Here the question is which of 10 films that contain phosphorus reaches an electron affinity of 3.79 eV, give or take 0.09 eV. The electron affinity is computed for one candidate at a time, with HSE06@PBE in GPAW. The crystal structures used here had been relaxed beforehand with r2SCAN.

Earlier calculations provide the band gap of all candidates, listed here.

| candidate | crystal structure | film | band gap (eV) |
|---|---|---|---|
| Li4PH(001) | I4_1/a | 15.1 Å | 2.1 |
| Ga4InP5(010) | Cm | 7.8 Å | 1.9 |
| Na3PN2O6(010) | Imm2 | 10.5 Å | 4.2 |
| Al4AsP3(010) | Cm | 5.9 Å | 1.1 |
| AlGaInP3(010) | Cm | 5.9 Å | 1.3 |
| GaP(10-10) | wurtzite | 10.0 Å | 2.1 |
| BaCd2P2(11-20) | P-3m1 | 4.5 Å | 1.7 |
| AlInSbP(11-20) | P3m1 | 4.2 Å | 2.4 |
| AlGaAsP(11-20) | P3m1 | 5.9 Å | 1.7 |
| Ga2AsP(11-20) | R3m | 11.8 Å | 1.6 |

Earlier results for films that contain phosphorus show that those with a larger band gap mostly have a smaller electron affinity, and we use this to guide the choice. We start with AlInSbP(11-20), which gives 3.41 eV. Because the last result is too low, the next choice is Li4PH(001), a crystal with a smaller band gap (2.1 eV). It gives 1.80 eV. With Li4PH(001), the result moved the wrong way. The rule of thumb is only a rough guide, and the band gap is not all that matters. We carry on. Because the last result is too low, the next choice is Al4AsP3(010), a crystal with a smaller band gap (1.1 eV). It gives 4.86 eV. From a straight line through the two most recent results, the target corresponds to a band gap of about 1.4 eV. The closest remaining crystal is AlGaInP3(010) (1.3 eV), with a result of 4.62 eV. The value is too high. Ga4InP5(010), whose band gap is larger at 1.9 eV, comes next and gives 3.81 eV. With this result inside the tolerance, the search stops here, after five runs.